This page records a search for the strain along [0001] under uniaxial stress that brings the effective electron mass of Ga2In2AsP3 (R3m) to 0.153 mₑ (tolerance 0.006 mₑ), using r2SCAN in VASP. The only settings available for runs are -3, -1.5, 0, +1.5 and +3 %.

First run: 0 %, result 0.078 mₑ.

The value is below the target. To see which direction raises it, I ran +3 % next and got 0.058 mₑ.

Moving that way made it worse, so I went to the other side, to -3 %, and got 0.184 mₑ.

A straight line through the last two runs reaches the target at about -1.5 %. The nearest setting available is -1.5 %, which gives 0.156 mₑ.

This lies within the tolerance, which ends the search after four runs.